The aim here is to find which of 12 crystals of four elements has a density of states near the Fermi level of 0.55 states/eV per atom within 0.02 states/eV per atom, calculating the density of states near the Fermi level with LDA in GPAW for one candidate at a time. Before these calculations, all structures were relaxed with rev-vdW-DF2.

The following table gives the known mean atomic mass of each candidate.

```
candidate           mean atomic mass (u)
CdHgH2F2 (Cmmm)                    58.84
ScGe2BiO5 (P3m1)                   53.24
ZrSi4Ge2C3 (P3m1)                  38.49
Hf2WTe3S3 (Cm)                    113.31
WSnSe2S2 (P2/m)                    87.44
HfGeSnC (P3m1)                     95.46
ZnPbBiBr (P-6m2)                  140.37
ZrWSnS6 (P3m1)                     65.13
MoSnSe2S2 (P2/m)                   72.79
TiPtTe2Se2 (P-3m1)                109.35
NiPtTeS (R3m)                     103.36
Si2Te5SeC (P3m1)                   87.24
```

The choice of candidates was guided by a trend seen earlier for crystals of four elements: where the mean atomic mass is higher, the density of states near the Fermi level is mostly higher as well.

The first calculation, for TiPtTe2Se2, gives a density of states near the Fermi level of 0.67 states/eV per atom.

Since the result lies above the target, the next candidate has a lower mean atomic mass. It is HfGeSnC, at 95.46 u, and it gives 0.57 states/eV per atom.

That matches 0.55 states/eV per atom within the tolerance, so this crystal is the one being looked for.